At which strain along [0001] under uniaxial stress does the transverse strain of Ag2BiPO6 (R3) reach 0.49 %, within 0.08 %? This question is answered by calculations with LDA in Quantum ESPRESSO 7.5. Calculations can be carried out only at the following settings: -2.4, -1.2, +1.2 and +2.4 %.

The first run, at +1.2 %, gives -0.38 %.

The value obtained so far is too low. Since a crystal that is stretched in one direction usually shrinks across it, the next run uses -1.2 %, which gives 0.46 %. Since this is within the tolerance, the search is complete.